This entry records a search among 9 point defects in crystals that contain germanium for one with a defect formation energy of 1.41 eV, to within 0.07 eV. Candidates are calculated one after another using optB88-vdW in CP2K 2026.2. The outward shift of the neighbours of each candidate is known from earlier calculations and is listed below.

```
candidate,crystal structure,defect,mean outward shift of neighbours (Å)
GeSb2Te4,R-3m,"Te-on-Ge antisite, cell of 28 atoms",0.11
GeBi2Te4,R-3m,"Bi-on-Te antisite (3-fold site), cell of 28 atoms",-0.11
SiGe11,Cm,"Ge vacancy (site 3 of 11), cell of 23 atoms",-0.17
GeSb2Te2Se2,R3m,"Te vacancy (next to 3 Sb), cell of 27 atoms",-0.18
Si3Ge4Sn,Pmm2,"Si vacancy (site 2 of 2), cell of 31 atoms",-0.24
Ge3Sn3N8,P-6,"N vacancy (next to 2 Ge and 1 Sn), cell of 27 atoms",-0.13
GeSnSe2,Pmc2_1,"Ge-on-Sn antisite, cell of 32 atoms",-0.09
SiGe4,C2/m,"Si-on-Ge antisite (site 3 of 4), cell of 30 atoms",-0.05
Ge3Bi2Te6,R3m,"Te vacancy (site 2 of 6), cell of 32 atoms",0.31
```

In earlier work on point defects in crystals that contain germanium, crystals with a larger outward shift of the neighbours have mostly shown a lower defect formation energy. The next candidate is chosen with this in mind.

The search began with the Si-on-Ge antisite in SiGe4. Its defect formation energy came out as 0.11 eV.

As the value is too low, the search moved to a smaller outward shift of the neighbours, choosing the Te vacancy in GeSb2Te2Se2 (-0.18 Å). The calculation gave 1.48 eV.

The result matches the target of 1.41 eV, so this is the crystal that was looked for. The search took two runs.